We determine the biaxial strain in the (10-10) plane at which the minimum direct gap of AlGaO3 (R32) reaches 5.806 eV, within 0.010 eV, using HSE06@PBE calculations in GPAW 26.7.0. All structures used here were relaxed beforehand with PBE. Calculations are available only at -3.6, -2.4, -1.2 and 0 %.

We begin at 0 %, which gives 5.578 eV.

At the extreme setting the first result was too low, which leaves settings on one side only. The next run, at −2.4 %, gave 5.776 eV.

The last step moved in the right direction but not far enough, so the next run is at −3.6 %, further on. It gives 5.806 eV.

The target of 5.806 eV is thus met within the tolerance, and the search stops here.